Using PET-OMat-S in UPET 0.3.1, I searched for the biaxial strain in the (001) plane that brings the mean nearest-neighbour distance of Y6ScInN8 (C2/m) to 2.4025 Å, within 0.0010 Å. Runs can be done at -1, 0, +1 and +2 % and at no other setting.

I started at 0 %, which gave 2.3911 Å. The value so far is too low. Since stretching a crystal usually moves its atoms apart, I moved to +2 %, which gave 2.4065 Å. Since the target falls between the runs at 0 % and +2 %, I chose +1 %, between the two. It gave 2.4027 Å. Since this lies within the tolerance, no further runs were needed. The search took three runs in total.

Here is the complete list of runs, in the sequence in which I made them:

| strain (%) | mean nearest-neighbour distance (Å) |
|---|---|
| 0 | 2.3911 |
| 2 | 2.4065 |
| 1 | 2.4027 |